# Which biaxial strain in the (001) plane gives Hf2GeSnO8 (Immm) the wanted volume per atom

We search for the biaxial strain in the (001) plane that brings the volume per atom of Hf2GeSnO8 (Immm) to 11.791 Å³, with a tolerance of 0.020 Å³. Each run uses PBE in VASP. Only the settings -2.4, -1.6, -0.8 and 0 % are available for runs.

We start at 0 % and obtain 11.960 Å³.

So far the result is too high. We know that stretching a crystal usually gives it more volume. This points to -0.8 % as the next setting, which gives 11.793 Å³. The run at -0.8 % gives 11.793 Å³ and meets the target. In total the search needed two runs.